Exercise: at which thickness of a film with (010) faces does the minimum direct gap of CdGeN2 (Pna2_1) reach 2.21 eV, within 0.02 eV? Calculations with HSEsol+SOC in the unnamed code answer this. Before these calculations, the crystal structures were relaxed with HSE06. We may compute the crystal at 3.4, 6.9, 10.3 and 13.7 Å and at no other setting.

We begin at 6.9 Å and obtain 2.39 eV.

The value is above the target, but one point gives no direction. A second run at 13.7 Å gives 2.21 eV.

This is within the tolerance, and the search stops here, after two runs.